## Step by step: matching a target maximum zone-centre phonon frequency without LO shift among crystals of space group R-3m

Among 9 crystals of space group R-3m, we look for one whose maximum zone-centre phonon frequency without LO shift comes to 342 cm⁻¹, allowing 20 cm⁻¹ either way. We calculate the maximum zone-centre phonon frequency without LO shift with PET-OMat-S in UPET 0.3.1, one crystal at a time. Here are the candidates together with their bulk moduli, taken from earlier calculations.

```
candidate  bulk modulus (GPa)
NiPdSi4                 132.3
NiCuTe2                  78.9
Hf3V2CN4                240.2
Al7Ag                    75.3
SiC                     172.4
Zn3In2                   40.8
AlCoCu2                 138.6
Zr4VN5                  237.8
SrHfSb2                  52.2
```

Earlier results for crystals of space group R-3m show that those with a higher bulk modulus mostly have a higher maximum zone-centre phonon frequency without LO shift as well. We can use this to guide our choice among the candidates. We begin the search with Zn3In2. The result is 188 cm⁻¹. Too low, so next comes NiCuTe2 with a higher bulk modulus of 78.9 GPa, giving 181 cm⁻¹. Here the rule of thumb fails: NiCuTe2 takes us away from the target. The bulk modulus is a useful guide, but not the only thing that counts. We go on to the next step. Since the value is too low, a crystal with a higher bulk modulus is chosen next. This is NiPdSi4, with 132.3 GPa, and it gives 336 cm⁻¹. Because this result is within the tolerance, this crystal is the one we were looking for.